There are 10 crystals that contain tin to choose from. We want a shear modulus of 70 GPa, with a tolerance of 1 GPa. UPET computes one candidate at a time with PET-OMat-S. The mean nearest-neighbour distances below are taken from earlier calculations, one per candidate.

```
candidate            mean nearest-neighbour distance (Å)
Ni3CuAu2Sn6 (P-3m1)                               2.6140
HfSnS4 (Imma)                                     2.5674
Mn2Ir2SiSn (Pmn2_1)                               2.5224
Ag2WSnO6 (R-3)                                    2.0566
AuSnSb (P2_13)                                    2.7966
SnS (rock salt)                                   2.9242
Si6Ge7Sn2C (P3m1)                                 2.3664
PbSnS2 (R-3m)                                     2.9465
Si5Ge6Sn (Pm)                                     2.4349
CaSn2Pb (P4/mmm)                                  3.3773
```

We limit the rule to crystals that contain tin. For these, earlier results show that a larger mean nearest-neighbour distance mostly means a lower shear modulus. The next candidate is chosen accordingly. The first candidate is PbSnS2. Its shear modulus comes out as 27 GPa. Too low. The next candidate needs a smaller mean nearest-neighbour distance. We take Ag2WSnO6, at 2.0566 Å. The result is 70 GPa. The result meets 70 GPa. So this crystal is the answer.